**Screening crystals that contain chromium for a given shear modulus**

Which of 9 crystals that contain chromium has a shear modulus of 69 GPa, within 5 GPa? The shear modulus is calculated with LDA in VASP 6.6.1, one candidate at a time. The table below gives the formation energy of every candidate. These values come from earlier calculations.

```
candidate  structure  formation energy (eV/atom)
HfCrW2N2        P4mm                     -0.8982
CrWMo2N4       P-3m1                     -0.7934
CrAl2Fe       P4/mmm                     -0.1938
CrWSi4          Cmmm                     -0.4089
Cr3Ge2         P-6m2                      0.0355
Nb2Cr2CN        P4mm                     -0.7166
VCr        CsCl type                     -0.0932
Ti2MnCr      Heusler                     -0.0981
MnCrAl2      Heusler                     -0.0412
```

The choice follows a trend seen in earlier results for crystals that contain chromium. Those with a higher formation energy mostly have a lower shear modulus.

First comes CrWMo2N4. Its result is 241 GPa. Too high. The next candidate should have a higher formation energy. Cr3Ge2, at 0.0355 eV/atom, gives 70 GPa. This crystal meets the target of 69 GPa. No more candidates need testing.